Aim of these runs: find the biaxial strain in the (001) plane at which the effective electron mass of SiO2 (Ima2) comes to 1.186 mₑ within 0.006 mₑ. Method: WC, program: SIESTA. Runs are possible at -1, 0, +1 and +2 % only, so I have to work with those points.

First run at -1 %: 1.305 mₑ. With the first run at an end of the range and its value too high, only settings on one side remain. I tried +1 % and got 1.248 mₑ. That moved the right way but not far enough, so I go further, to +2 %. It gives 1.186 mₑ. This is close enough to 1.186 mₑ, and the search ends.